The question was which of 8 films with (11-20) faces has an electron affinity of 0.9 eV, to within 0.1 eV. I calculated the electron affinity for one candidate at a time with RPBE in SIESTA 5.4.2. The crystal structures themselves come from an earlier relaxation with PBEsol. From earlier calculations, the band gap of each candidate is as follows:

| candidate | crystal structure | film | band gap (eV) |
|---|---|---|---|
| AlIn2AsP2(11-20) | P3m1 | 8.2 Å | 1.352 |
| LaLuY2O6(11-20) | P3m1 | 3.7 Å | 3.234 |
| NaScO2(11-20) | R-3m | 4.7 Å | 2.714 |
| Ga4InSb5(11-20) | R3m | 8.8 Å | 0.738 |
| GaInAs2(11-20) | R3m | 8.3 Å | 1.229 |
| AlIn3P4(11-20) | P3m1 | 6.1 Å | 1.290 |
| ZnSnN2(11-20) | P3m1 | 5.1 Å | 0.308 |
| MgCd3Se3S(11-20) | R3m | 4.2 Å | 2.570 |

Past results for films with (11-20) faces show the band gap and electron affinity moving in opposite directions for the most part, with a larger band gap generally meaning a smaller electron affinity. That shaped the order of the search.

For AlIn3P4(11-20), the first candidate, the electron affinity came out as 4.0 eV.

Since the result is above the target, I picked LaLuY2O6(11-20), whose band gap is larger, at 3.234 eV. It came out at 0.9 eV.

This crystal fits the target, so no further candidates needed checking.